The aim is to find the biaxial strain in the (001) plane at which MgGa2GeN4 (Pmm2) attains a strain normal to the plane of -2.2 % (tolerance 0.2 %). Calculations with PET-MAD-S 1.6 in UPET are used to answer this. Calculations are available only at the following settings: -2, -1, +1 and +2 %.

Starting at -2 %, the value obtained is 2.1 %. At this stage the result is too high. It is known that a crystal that is stretched in a plane usually gets thinner across it. The search therefore moves to -1 %, where the value is 1.1 %. The straight line through the previous two results meets the target at about +2.3 %. Taking the nearest available setting, +2 %, the value obtained is -2.3 %. This meets the target within the tolerance. The search concludes after three runs.